Which of 11 crystals of space group C2 comes to a band gap of 0.931 eV, within 0.200 eV? Calculations with PBE+D3 in GPAW 26.7.0, made one candidate at a time, answer this. The geometry of each crystal comes from a prior relaxation with PBEsol. The search draws on the known mean atomic mass of each candidate, given in this table.

| candidate | mean atomic mass (u) |
|---|---|
| AlGa3InAs5 | 73 |
| SnSiO4 | 35 |
| SiGeSn2O8 | 39 |
| Si2GeO6 | 25 |
| Si3SnO8 | 28 |
| SiSnS4 | 46 |
| AlGaIn2As2P2 | 67 |
| Si4GeSnO12 | 28 |
| SiSnSe4 | 77 |
| Si3GeO8 | 24 |
| Si3CO8 | 19 |

The choice was guided by earlier results for crystals of space group C2, in which a higher mean atomic mass mostly came with a smaller band gap. A first calculation for SiGeSn2O8 gave 2.721 eV. To bring the value down, I chose AlGaIn2As2P2, whose mean atomic mass is higher at 67 u. Its result was 0.900 eV. That places the crystal within the tolerance, and the search among the candidates ended there.